Search over strain along [0001] under uniaxial stress for Rh (hcp): the uniaxial stress should come to −3.166 GPa within 0.300 GPa. Calculations: PBE, Quantum ESPRESSO. Runs are limited to -1, -0.5, +0.5 and +1 %.

Run 1 at −0.5 % yields −1.539 GPa. So far the result is too high. Because more stretching needs more tensile stress, the search moves to −1 %. The result there is −3.180 GPa. −1 % gives −3.180 GPa, within tolerance. Search done after two runs. Interpolated, the setting for exactly −3.166 GPa is about −0.996 %.